# Worked solution: a target density among crystals that contain nitrogen

Question: which of these 10 crystals that contain nitrogen reaches a density of 5.0 g/cm³, within 0.3 g/cm³? I answer it by calculating candidates one by one with AM05 in VASP 6.6.1. For every candidate the mean atomic mass is known beforehand:

```
candidate          mean atomic mass (u)
Nb4WC2N3 (P-6m2)                   62.2
Ta2NbCN2 (Pm)                      82.5
GaAlN2 (P3m1)                      31.2
Ge3N4 (P31c)                       39.1
SiPbN2F2 (Cmmm)                    50.2
NbN (zinc blende)                  53.5
ZrHfN2 (P4/mmm)                    74.4
Ta2VCN2 (Amm2)                     75.5
Al4GaBN6 (P3m1)                    22.7
Ca3SbN (Pm-3m)                     51.2
```

I choose using a trend from earlier results for crystals that contain nitrogen: where the mean atomic mass is higher, the density is mostly higher as well.

The first candidate is SiPbN2F2. Its density is 6.9 g/cm³.

To bring the value down I need a lower mean atomic mass, so I calculate Ge3N4 (39.1 u) and find 5.1 g/cm³.

This crystal meets the requirement, and the search ends.